# Setting the maximum atomic spin moment of Co2Ru4WMo (P-6m2) by variation of biaxial strain in the (0001) plane

A search was made for the biaxial strain in the (0001) plane that brought the maximum atomic spin moment of Co2Ru4WMo (P-6m2) to 1.456 μB, within 0.006 μB, using calculations with revPBE in SIESTA 5.4.2. The crystal structures had been relaxed beforehand with PBE. Only the settings -2, -1, 0, +1 and +2 % were accessible to the calculations.

The search began at +1 %, where the result was 1.428 μB. This was lower than the target. A single result did not show in which direction to move, so the calculation was repeated at 0 %, which gave 1.398 μB. From a linear estimate based on the last two runs, the target was expected at about +1.9 %. The next run, at +2 %, gave 1.458 μB. The search was completed at +2 %, where the value of 1.458 μB met the target.